The question is which of 10 crystals of four elements reaches a minimum direct gap of 2.94 eV within 0.10 eV. Calculations with PBE+D3(BJ) in CP2K address one candidate at a time. The calculations use structures relaxed earlier with PBE. The table lists the mean atomic mass of each candidate, known beforehand.

```
candidate            mean atomic mass (u)
MgZn2Cd3O6 (Cm)                      49.0
Cu3TeS3Cl (R3m)                      56.2
AlGaIn2O6 (Cm)                       42.2
Al2GaInS6 (R3)                       43.1
Cs2Zn3SeN2 (P6/mmm)                  71.1
GaIn2BiSe6 (R3)                      98.2
KNa7B4O10 (P1)                       18.3
Li4CuAgP2 (R3m)                      32.6
Si2SnCO8 (C2)                        26.2
InGaZnO4 (R3m)                       44.8
```

Among crystals of four elements, a higher mean atomic mass mostly goes with a smaller minimum direct gap, according to earlier results. The search uses this.

1. The search begins with KNa7B4O10, which gives 3.68 eV.
2. Above target. Li4CuAgP2, whose mean atomic mass is higher at 32.6 u, gives 0.55 eV.
3. By a linear estimate from the last two results, the target lies at about 21.7 u in mean atomic mass. Next is Si2SnCO8 (26.2 u): 2.90 eV.

This is the crystal that was sought. The search ends.